**Finding the biaxial strain in the (001) plane that gives Mo2B (I4/mcm) the wanted in-plane stress**

The question is simple to state: what biaxial strain in the (001) plane gives Mo2B (I4/mcm) an in-plane stress of -7.4 GPa, to within 1.0 GPa? Calculations with MACE-MPA-0 in MACE provide the answer. For this question, I am limited to -2, -1, +1 and +2 %.

My first run is at -2 %. The result is -10.8 GPa. My result is too low at this point. Since more stretching needs more tensile stress, the next setting should be -1 %. It gives -5.3 GPa. Neither -2 % nor -1 % gives a result within the tolerance, although the target of -7.4 GPa lies between them and no setting is available in between. The closest is -1 % with -5.3 GPa. Interpolating linearly, I estimate that the target is reached at about -1.4 %.